The task is to find, among 11 crystals of space group R3, a crystal whose band gap is 1.24 eV within 0.20 eV. Each candidate is calculated in turn with revTPSS, using VASP 6.6.1. It should be borne in mind that the atomic positions and cell shapes come from a prior relaxation with PBE. Each candidate's mean atomic mass is available in advance, and the values are set out below.

| candidate | mean atomic mass (u) |
|---|---|
| Li2GeTeO6 | 31 |
| MgZn5O6 | 37 |
| LaRu2BiO6 | 65 |
| NaLiNbSbO6 | 34 |
| LaFe2BiO6 | 56 |
| LaRu2SbO6 | 56 |
| Mg2ZrGeO6 | 31 |
| ScIn3O6 | 49 |
| Mg2TiGeO6 | 27 |
| LuSc3Al2Ga2O12 | 35 |
| SiGe7 | 67 |

For crystals of space group R3, earlier results indicate that the band gap is mostly smaller where the mean atomic mass is higher. We let this steer the search.

1. We begin with Mg2ZrGeO6, and its band gap is found to be 3.93 eV.
2. Too high, so a higher mean atomic mass is wanted. We take LaFe2BiO6 (56 u), which yields 1.13 eV.

So this is the crystal we were seeking, and no further candidates need be examined.